## Tuning the minimum direct gap of GaN (wurtzite) by varying the biaxial strain in the (0001) plane

The question is at which biaxial strain in the (0001) plane the minimum direct gap of GaN (wurtzite) reaches 3.12 eV, within 0.02 eV. I answered it with GLLB-SC calculations in GPAW. All geometries come from an earlier relaxation with PBEsol. We can run the calculations at -1.5, -0.75, 0, +0.75 and +1.5 % and at no other setting.

A first calculation at -0.75 % returns 3.28 eV.

That is too high, and one run does not show which way to go, so the second run is at +0.75 %. It gives 3.13 eV. This is close enough to 3.12 eV, and the search ends after two runs.